The task is to determine the number of layers that brings the minimum direct gap of GaInSeS (R3m) to 2.2 eV ± 0.1 eV, by calculations with PBE+D3 in SIESTA. Prior to the calculations, each structure was relaxed using PBE+D3(BJ). The accessible settings are limited to 1, 2, 3 and 4 layers.

Run one is made at 2 layers and gives 1.4 eV. Since the value is too low and one run cannot indicate the direction, 3 layers is tried next and gives 1.0 eV. The change was in the wrong direction. A run at 1 layer, on the other side, gives 2.1 eV. The target was 2.2 eV. This result is within the tolerance, so no further run is needed.

For reference, the runs are tabulated below in the sequence in which they were carried out.

| layers | minimum direct gap (eV) |
|---|---|
| 2 | 1.4 |
| 3 | 1.0 |
| 1 | 2.1 |